**Selection by density within crystals of space group I4/mmm**

A search was undertaken among 12 crystals of space group I4/mmm for a density of 5.598 g/cm³, within 0.400 g/cm³. Candidates are treated individually, with PBEsol in the unnamed code. The known values of mean atomic mass for the candidates are collected in the table below.

```
candidate   mean atomic mass (u)
V8Cr                       51.06
HoFe2Sn2                  102.81
MnGaNi2                    60.51
Hf2TiMoN4                  69.60
HgSnPb2Te4                155.51
NiPt2                     149.62
Co2NiPt5                  143.99
TiIn2Co5N2                 60.02
FeNi4Pt3                  109.48
Cu5BrCl4                   53.94
BaNbSb2                   118.44
Hf4CN2                    107.71
```

Among crystals of space group I4/mmm, earlier results indicate that a higher mean atomic mass mostly goes with a higher density. The selection of candidates is guided accordingly.

The search started from MnGaNi2, for which the calculated density is 8.667 g/cm³.

The result lies above the target. Accordingly, Cu5BrCl4 was selected, whose mean atomic mass of 53.94 u is lower. Its calculation yielded 5.513 g/cm³.

The result matches the target of 5.598 g/cm³, so this is the crystal that was looked for.